Finding the biaxial strain in the (001) plane that gives BN (zinc blende) a set density

Task: find the biaxial strain in the (001) plane at which the density of BN (zinc blende) reaches 3.527 g/cm³ within 0.008 g/cm³, using SevenNet-l3i5 calculations in SevenNet. The available settings are -2, -1, 0, +1 and +2 %, and no others.

First, at 0 %, the result is 3.481 g/cm³.
Value too low. Since stretching a crystal usually lowers its density, next: −1 %, giving 3.522 g/cm³.
This is within the tolerance of the target, so the search ends.